The question is at what strain along [010] under uniaxial stress the volume per atom of TaNbMo2S8 (Pm) equals 18.209 Å³, give or take 0.020 Å³. Each run is an r2SCAN+D3(BJ) calculation in VASP 6.6.1. The choice is limited to -3.6, -2.4, -1.2 and 0 %. Settings in between can't be run.

Run one is at 0 % and yields 18.482 Å³.

The value so far is too high. Since stretching a crystal usually gives it more volume, the next setting to try is -2.4 %. It gives 18.196 Å³.

That matches 18.209 Å³ within the tolerance, so no more runs are needed.

For exactly 18.209 Å³, interpolation between the runs gives roughly -2.29 %.